# A target effective electron mass among crystals that contain yttrium

Among 11 crystals that contain yttrium, which has an effective electron mass of 0.28 mₑ? We accept a deviation of 0.05 mₑ. The effective electron mass comes from PBEsol calculations in the unnamed plane-wave code, one candidate at a time.

We already know the minimum direct gaps from earlier calculations. They are:

\begin{tabular}{lrr}
\hline
candidate & structure & minimum direct gap (eV) \\
\hline
YScCO & P6\_3mc & 1.24 \\
YGa3N4 & Cm & 1.68 \\
Y2O3 & P-3m1 & 4.55 \\
YNbO4 & C2/m & 3.89 \\
Y2Si2S7 & C2/m & 1.83 \\
YNbO4 & P2\_1 & 2.91 \\
YAl3O6 & R3 & 5.00 \\
YGaIn2O6 & P-6m2 & 1.65 \\
YNbO4 & P2/c & 3.73 \\
Y2ScInN4 & R3m & 1.43 \\
YSc2GaN4 & I4/mmm & 0.44 \\
\hline
\end{tabular}

In crystals that contain yttrium, a larger minimum direct gap tends to come with a larger effective electron mass. Earlier results show this, and it steers the next pick.

The first candidate is YAl3O6. Its effective electron mass comes out as 0.43 mₑ. The value is too high. Next comes Y2O3, whose minimum direct gap is smaller, at 4.55 eV. It gives 0.78 mₑ. The rule of thumb failed for Y2O3. Its result is further from the target, so minimum direct gap is not the whole story. The search continues. We need to come down, so we choose YNbO4 (P2_1), whose minimum direct gap is smaller, at 2.91 eV. This gives 1.50 mₑ. YNbO4 (P2_1) breaks the rule, since its result moved away from the target. The minimum direct gap alone does not decide. We continue. We need to come down, so we choose YSc2GaN4, whose minimum direct gap is smaller, at 0.44 eV. This gives 0.28 mₑ. This crystal fits. No further candidate is needed.